Finding a crystal with a chosen effective hole mass among crystals of space group C2/m that contain nitrogen

Here we search 8 crystals of space group C2/m that contain nitrogen for an effective hole mass of 0.495 mₑ within 0.006 mₑ. We run PBEsol calculations in SIESTA 5.4.2, one candidate after the other. The following table gives the band gap for each candidate, as obtained in earlier calculations.

| candidate | band gap (eV) |
|---|---|
| YAl3N4 | 1.97 |
| Ca2MgC3N6 | 3.65 |
| YSc4InN6 | 0.71 |
| Sc5InN6 | 0.58 |
| Y2ScInN4 | 0.82 |
| Sc2AlGa2N5 | 1.20 |
| ScAl5N6 | 2.49 |
| GaAl3N4 | 2.89 |

For crystals of space group C2/m that contain nitrogen, earlier results give a useful rule: the band gap and the effective hole mass mostly rise together, so a larger band gap points to a larger effective hole mass. We let this guide the search.

Our first calculation is for YAl3N4, with a result of 0.643 mₑ. The result is above the target, so the next candidate should have a smaller band gap. We take Y2ScInN4, whose band gap is 0.82 eV, and get 0.596 mₑ. That is too high, so we turn to a crystal with a smaller band gap: Sc5InN6, with 0.58 eV. It gives 0.496 mₑ. This crystal meets the target of 0.495 mₑ within the tolerance, so it is the one we were looking for. The search took three runs.